The search covers 14 crystals of three elements, of which one with a band gap on the k-point mesh of 1.63 eV, to within 0.10 eV, is required. Each candidate is calculated individually with PBE+U in VASP 6.6.1. A gap below 0.1 eV counts as zero.

Previous calculations supply the following values of the formation energy for the candidates.

<table>
<tr><th>candidate</th><th>formation energy (eV/atom)</th></tr>
<tr><td>Gd4IrSn (F-43m)</td><td>−0.58</td></tr>
<tr><td>Cr3Sn2O9 (Cc)</td><td>−1.79</td></tr>
<tr><td>MnBO3 (C2/c)</td><td>−2.41</td></tr>
<tr><td>MnFe2O4 (spinel)</td><td>−1.84</td></tr>
<tr><td>Zn4CoO5 (P3m1)</td><td>−1.68</td></tr>
<tr><td>Cs2CrO3 (Cmce)</td><td>−1.96</td></tr>
<tr><td>Eu3Ti2O7 (I4/mmm)</td><td>−3.47</td></tr>
<tr><td>Cr2OsO6 (P4_2/mnm)</td><td>−1.95</td></tr>
<tr><td>RbFe3F10 (I-42m)</td><td>−2.54</td></tr>
<tr><td>EuCuP2 (Pnma)</td><td>−0.63</td></tr>
<tr><td>EuHo2O4 (Pnma)</td><td>−3.76</td></tr>
<tr><td>EuAl12Tl16 (I-43m)</td><td>0.15</td></tr>
<tr><td>SrV2F8 (C2/m)</td><td>−3.40</td></tr>
<tr><td>Mn2S3O8 (C2/c)</td><td>−1.77</td></tr>
</table>

Previous results for crystals of three elements indicate that the band gap on the k-point mesh is mostly smaller where the formation energy is higher. This relation informs the selection.

1. The first candidate is Cr2OsO6, for which the band gap on the k-point mesh comes out as 0.00 eV.
2. To raise the result, the search moves to a lower formation energy, selecting EuHo2O4 (−3.76 eV/atom). The value obtained is 1.60 eV.

The search thus concludes with EuHo2O4, whose value of 1.60 eV meets the target.